**Among crystals of space group R3m: which crystal has the band gap we need**

Here we search 13 crystals of space group R3m for a band gap of 2.21 eV. The tolerance is 0.10 eV. We calculate one candidate after the other with r2SCAN+rVV10 in VASP 6.6.1. Before these calculations, the structures had been relaxed with r2SCAN.

The mean atomic mass is already known for every candidate. Here it is:

```
candidate   mean atomic mass (u)
MgCdSe2                     73.7
Ga3In2N5                    50.9
AlGa2In2P5                  55.1
TiTaNb2Ir8                 162.7
MgZnS2                      38.5
Ag2HN                       57.7
AlIn4P4N                    62.4
MgZnTe2                     86.2
AlB4N5                      14.0
TiTaNb2Ru8                 101.9
MgZnSe2                     61.9
AlBSb2                      70.3
BiAs                       142.0
```

Earlier results for crystals of space group R3m show that those with a higher mean atomic mass mostly have a smaller band gap. We use this to guide the choice.

We begin with AlIn4P4N and get 0.00 eV.

That is too low. So next we pick a crystal with a lower mean atomic mass: AlB4N5, at 14.0 u. It gives 3.43 eV.

From the last two results, a straight line points to a mean atomic mass of roughly 31.2 u. We take MgZnS2, with 38.5 u, as the closest. It gives 2.99 eV.

That is too high. So next we pick a crystal with a higher mean atomic mass: MgZnSe2, at 61.9 u. It gives 2.19 eV.

That is close enough to 2.21 eV. This crystal is the one we wanted.